Using LDA calculations in GPAW, one crystal at a time, we look among 11 crystals that contain scandium for a volume per atom of 15.33 Å³, within 0.30 Å³. The table below gives the mean atomic mass of each candidate, which is known in advance.

```
candidate     structure  mean atomic mass (u)
ScAsO4         I4_1/amd                 30.65
Sc3AlN4           Pm-3m                 27.23
ScNiSb     half-Heusler                 75.14
ScNi2       cubic Laves                 54.11
ScAlCdPt          F-43m                 94.86
ScGaN2               Cm                 35.67
Sc2Ti2O7           C2/m                 27.06
ScAgSe2           P-3m1                 77.69
ScTaSn2O6        P4/mmm                 55.93
ScCuS2             P3m1                 43.16
Sc3RhRu2          P-3m1                 73.32
```

Earlier results for crystals that contain scandium show that those with a higher mean atomic mass mostly have a larger volume per atom, and we use this to guide the choice among the candidates.

1. The first candidate is Sc2Ti2O7, and its volume per atom comes out as 12.57 Å³.
2. We are below the target and therefore move to a higher mean atomic mass. For ScNi2, at 54.11 u, we find 12.70 Å³.
3. That falls short, so we pick a candidate with a higher mean atomic mass, namely Sc3RhRu2 (73.32 u), which yields 15.45 Å³.

We have therefore found the crystal we were looking for, after three runs in total.